Among 14 crystals that contain vanadium, we look for a formation energy of -1.1827 eV/atom, within 0.0500 eV/atom, and run r2SCAN in VASP on one candidate at a time. Earlier calculations give the mean nearest-neighbour distance of each candidate, as the table lists.

| candidate | mean nearest-neighbour distance (Å) |
|---|---|
| VWPC (R3m) | 2.18 |
| V6InSn (Pm-3) | 2.54 |
| Ti3V3Al2C4 (P-3m1) | 2.17 |
| MgVN2 (P6_3/mmc) | 2.07 |
| ZrTi2VSi8 (Pmm2) | 2.50 |
| Ti2VCN2 (P3m1) | 2.09 |
| TaVNi6 (P2_1/m) | 2.47 |
| Ta4V6SiPb (P-3m1) | 2.61 |
| NbVSiN (R3m) | 2.20 |
| Nb3VCN3 (Pmm2) | 2.13 |
| NbVW2Si5 (Cm) | 2.62 |
| VW3Si8 (Immm) | 2.57 |
| TaNb4VN6 (P-6) | 2.07 |
| Ta5NbV2C8 (P2/m) | 2.18 |

Earlier results for crystals that contain vanadium show that those with a larger mean nearest-neighbour distance mostly have a higher formation energy. This guides the choice of candidates.

Our first calculation, on NbVSiN, returns -0.6951 eV/atom. The result exceeds the target. We therefore pick MgVN2, whose mean nearest-neighbour distance is smaller at 2.07 Å, and obtain -1.2051 eV/atom. With this result the search finds its crystal and stops after two runs.